### Crystals that contain selenium: selection by elastic constant C11

This entry seeks a crystal with an elastic constant C11 of 165.1 GPa, within 4.0 GPa, among 13 crystals that contain selenium. Each candidate is calculated in turn with optB88-vdW, using CP2K 2026.2.

The mean nearest-neighbour distance of each candidate is known from earlier calculations and is listed below.

| candidate | structure | mean nearest-neighbour distance (Å) |
|---|---|---|
| ZnPbSe2 | P3m1 | 2.622 |
| Zn3HgSeS3 | P3m1 | 2.410 |
| ReWSe2S2 | P-6m2 | 2.496 |
| Sn3Se5S | P3m1 | 2.756 |
| WSe2 | P6_3/mmc | 2.557 |
| Bi2Te2Se | R-3m | 3.118 |
| NbWSe2S2 | P3m1 | 2.502 |
| MoTeSe | P6_3mc | 2.647 |
| GaInSe2 | P-6m2 | 2.592 |
| MoSe2 | P6_3/mmc | 2.568 |
| Sc2Te2Se | R-3m | 2.840 |
| HfSnSe4 | P-3m1 | 2.726 |
| GeSn2Te2Se | P-3m1 | 3.079 |

For crystals that contain selenium, earlier calculations indicate that the elastic constant C11 is mostly lower where the mean nearest-neighbour distance is larger. The selection of candidates follows this trend. For WSe2, the first candidate, the elastic constant C11 comes out at 180.9 GPa. The result exceeds the target. The next candidate is therefore ZnPbSe2, whose mean nearest-neighbour distance is larger at 2.622 Å, and it yields 56.8 GPa. Linear estimation from the last two results points to a mean nearest-neighbour distance near 2.565 Å. MoSe2, whose mean nearest-neighbour distance is 2.568 Å, is the closest left, and it gives 162.1 GPa. With the target of 165.1 GPa met within the tolerance, the search ends here, after three runs, with this crystal.